Target: an electron affinity of 4.521 eV, within 0.100 eV. Candidates: 10 films with (11-20) faces. Each is calculated with HSE06@PBE in GPAW 26.7.0, one at a time. The crystal structures were relaxed beforehand with PBEsol. Earlier calculations give the band gap for each candidate. These values are listed below.

```
candidate          crystal structure   film  band gap (eV)
AlIn2As3(11-20)                 P3m1  6.3 Å            1.0
AlIn2P3(11-20)                  P3m1  6.1 Å            1.3
CsLuS2(11-20)               P6_3/mmc  5.9 Å            2.9
AlBN2(11-20)                    P3m1  7.1 Å            3.7
MgZnSe2(11-20)                  P3m1  8.2 Å            3.4
ZnHgS2(11-20)                    R3m  4.0 Å            2.9
MgSiN2(11-20)                    R3m  7.7 Å            2.8
MgO2(11-20)                     R-3m  4.8 Å            3.7
MgZn3Se2S2(11-20)               P3m1  7.8 Å            3.5
AlBBiAs(11-20)                   R3m  7.9 Å            1.0
```

Among films with (11-20) faces, earlier results link a larger band gap to a smaller electron affinity in most cases. We use this to choose. The first candidate is ZnHgS2(11-20). Its electron affinity comes out at 3.691 eV. Too low. Next is AlIn2P3(11-20), whose band gap is smaller at 1.3 eV. The result is 4.560 eV. This is the crystal sought. The search ends after two runs.